The question here is at which biaxial strain in the (111) plane the volume per atom of Li2O (antifluorite) reaches 8.127 Å³, within 0.020 Å³. We answer it with PBEsol calculations in VASP 6.6.1. The set of settings that can be run is fixed to -1.6, -0.8, 0, +0.8 and +1.6 %.

At 0 %, the first calculation comes out at 8.035 Å³.

The result so far is too low. Since stretching a crystal usually gives it more volume, the next run moves to +0.8 %, which gives 8.128 Å³.

This meets the target within the tolerance. The search took two runs in total.

Exactly 8.127 Å³ would correspond to about +0.791 %, going by interpolation between the runs.